Using LDA in the unnamed plane-wave code, we look for the volume per atom that brings the band gap of KBr (CsCl type) to 4.05 eV, allowing a tolerance of 0.01 eV. Calculations are available only at the following settings: 28.017, 28.091, 31.435 and 33.055 Å³.

Starting at 33.055 Å³, the result is 3.47 eV. Starting from an end setting, the search obtained a value below the target, so only settings on the opposite side remain under consideration. Of these, 28.091 Å³ is taken next and gives 4.02 eV. A linear estimate from the last two results places the target near 27.820 Å³. We therefore run at 28.017 Å³, the closest available setting, and obtain 4.05 eV. That result is close enough to the target, so no further runs are needed. In total the search took three runs.